I want to know at which thickness of a film with (110) faces the electron affinity of Mg3ZnO4 (P4/mmm) comes to 1.85 eV, within 0.01 eV. To find out, I run HSEsol calculations in the unnamed plane-wave code. All structures come from an earlier relaxation with PBEsol. I can only run the calculation at the following settings: 4.2, 6.3, 8.5 and 10.6 Å.

I start with a run at 10.6 Å and obtain 1.73 eV. At the extreme setting I started from, the result was too low. With just one direction left open, 6.3 Å is next, and it gives 1.85 eV. That is close enough to the target of 1.85 eV, and I stop after two runs.